A search among crystals of space group Amm2 for a chosen density of states near the Fermi level

Using PBE+rVV10L in VASP, we calculate the density of states near the Fermi level of 8 crystals of space group Amm2 one by one until a value of 0.36 states/eV per atom, within 0.02 states/eV per atom, is found. The atomic positions and cell shapes had already been relaxed with PBEsol before the present calculations.

The mean atomic mass of each candidate is already known and is listed in the table below.

```
candidate  mean atomic mass (u)
IrWO5                     65.15
WMoO5                     51.40
CuAgO4                    39.24
NiAgO4                    38.43
CoAgO4                    38.47
TaWO5                     63.54
VWO5                      44.97
RuWO5                     52.13
```

Earlier results for crystals of space group Amm2 show that those with a higher mean atomic mass mostly have a lower density of states near the Fermi level. We use this to guide the choice among the candidates.

The first candidate is NiAgO4. Its density of states near the Fermi level is 0.50 states/eV per atom. The result lies above the target, and we therefore turn to a crystal with a higher mean atomic mass: VWO5, whose mean atomic mass is 44.97 u. It gives 0.35 states/eV per atom. Since the result falls within the tolerance, the search ends with this crystal.